Looking through crystals that contain lead for a given shear modulus

The task here is to find, among 14 crystals that contain lead, a crystal whose shear modulus is 72.9 GPa within 3.0 GPa. Each candidate is calculated in turn with MACE-MPA-0 in MACE 0.3.16. As a starting point, earlier calculations supply the mean nearest-neighbour distance of each candidate, summarised below.

| candidate | structure | mean nearest-neighbour distance (Å) |
|---|---|---|
| LiTbPb | half-Heusler | 2.884 |
| ThPbI2Br4 | Cc | 2.934 |
| PbBiSbO6 | P312 | 2.104 |
| Sr2SnPbO6 | P4/mmm | 2.243 |
| BaNb2PbO6 | Fm-3m | 2.241 |
| NbPbO3 | cubic perovskite | 2.229 |
| GeSn2Pb3 | Imm2 | 2.814 |
| CdPb3Se4 | C2/m | 2.978 |
| LaTiAlPbO6 | P4_2/mmc | 2.100 |
| Ti4ZnPbC2 | P-6m2 | 2.334 |
| Li6PbO5 | I4mm | 1.987 |
| La2TiPbO6 | R-3 | 2.125 |
| V3PbO8 | Cmmm | 1.938 |
| ZrHfPb2O6 | P4/mmm | 2.255 |

The search is guided by a trend seen in earlier results for crystals that contain lead, namely that those with a larger mean nearest-neighbour distance mostly have a lower shear modulus.

Our first calculation is for LaTiAlPbO6, and the result is 101.1 GPa. Since the value is too high, we choose Ti4ZnPbC2, which has a larger mean nearest-neighbour distance of 2.334 Å. The calculation yields 73.4 GPa. The result agrees with the target within the tolerance, so the search ends with this crystal.